At which biaxial strain in the (0001) plane does the in-plane stress of AlGaInN3 (P3m1) come to 4.683 GPa, within 0.500 GPa? We answered this with PBEsol calculations in VASP. Only -1.5, -0.75, +0.75 and +1.5 % are available as settings for the runs.

A first calculation at -0.75 % yields -2.620 GPa. The current result is too low. Because more stretching needs more tensile stress, the search moved to +0.75 %, which gave 2.501 GPa. The linear estimate is +1.39 %. The nearest setting we can use is +1.5 %. It gives 4.843 GPa. The search stops here, since the result matches 4.683 GPa within the tolerance.